## The minimum optical phonon frequency of TiGa (P4/mmm) as a function of strain along [001] under uniaxial stress

We look for the strain along [001] under uniaxial stress that brings the minimum optical phonon frequency of TiGa (P4/mmm) to 191.6 cm⁻¹, to within 0.8 cm⁻¹, calculating with PBEsol in VASP 6.6.1. The settings available for the runs were -2.4, -1.2, 0, +1.2 and +2.4 %, and no others.

Our first run is at 0 %, and it comes out at 199.9 cm⁻¹. This is too high, but a single point does not show the direction, so we make a second run at -1.2 %. The result is 204.0 cm⁻¹.

Going by a straight line through the last two runs, the target lies at about +2.4 %. So the next run is at +2.4 %, the nearest possible setting, which gives 191.7 cm⁻¹. That is close enough to the target of 191.6 cm⁻¹, and the search stops after three runs.